# Targeting a given band gap within crystals that contain tin

Calculations with PBEsol in SIESTA 5.4.2 were performed for one candidate at a time, to identify which of 10 crystals that contain tin has a band gap of 0.313 eV within 0.070 eV. The structures used in these calculations had previously been relaxed with r2SCAN.

Known values of the mean atomic mass for the candidates are as follows.

\begin{tabular}{lrr}
\hline
candidate & structure & mean atomic mass (u) \\
\hline
Si6Ge3Sn3N16 & P1 & 34.5 \\
AlFe6SnC2 & P4/mmm & 50.5 \\
WSnO5 & Pmc2\_1 & 54.6 \\
BaZrTiSnO6 & P4mm & 49.1 \\
Zn2Sn2SbP3 & C2 & 72.9 \\
Au3Sn & Fm-3m & 177.4 \\
Cu2GeSnP4 & I-4 & 55.3 \\
Sc5Sn3 & P6\_3/mcm & 72.6 \\
Hf2SnO6 & Immm & 63.5 \\
SrAlSn & P6\_3/mmc & 77.8 \\
\hline
\end{tabular}

For crystals that contain tin, earlier results indicate that the band gap tends to be smaller when the mean atomic mass is higher. This was used to select the next candidate.

For Au3Sn, the first candidate, the calculated band gap is 0.000 eV. Since the value falls short of the target, SrAlSn was taken next because of its lower mean atomic mass of 77.8 u. The result is 0.000 eV. The value lies below the target. Hf2SnO6, whose mean atomic mass is lower at 63.5 u, was calculated next and gives 1.854 eV. A straight line through the last two points reaches the target at a mean atomic mass of about 75.4 u. Among the candidates not yet calculated, Zn2Sn2SbP3 (72.9 u) is closest and yields 0.346 eV. This crystal meets the criterion, and the search stops here.